Target mean nearest-neighbour distance for GaCdPd10As2 (Pmmm) through adjustment of the biaxial strain in the (100) plane

The target is a mean nearest-neighbour distance of 2.5571 Å for GaCdPd10As2 (Pmmm), with a tolerance of 0.0004 Å. We vary the biaxial strain in the (100) plane and calculate each setting with PET-OMAD-S in UPET. The choice is limited to -1, -0.5, 0, +0.5 and +1 %. Runs at other settings are not possible.

The first run, at -0.5 %, gives 2.5488 Å. The result so far is too low, and stretching a crystal usually moves its atoms apart. On that basis the search continues with 0 %, which returns 2.5537 Å. From the last two runs, a linear estimate gives about +0.35 %. At +0.5 %, the nearest available setting, the result is 2.5570 Å. That is close enough to the target of 2.5571 Å, and the search stops after three runs.